Finding the share of O replaced by Se that gives HfTa3O8 (Pmmm) a chosen lattice parameter a

At which share of O replaced by Se does the lattice parameter a of HfTa3O8 (Pmmm) reach 3.200 Å, to within 0.030 Å? Calculations with MACE-MPA-0 in MACE answer the question. The available runs cover 0, 37.5, 62.5 and 100 % and nothing in between.

We start at 100 % and obtain 3.535 Å. The search began at one boundary of the settings, where the value proved too high. Moving to the only side left, it tries 37.5 % and finds 3.185 Å. The value meets the target of 3.200 Å within the tolerance. The search is complete after two runs.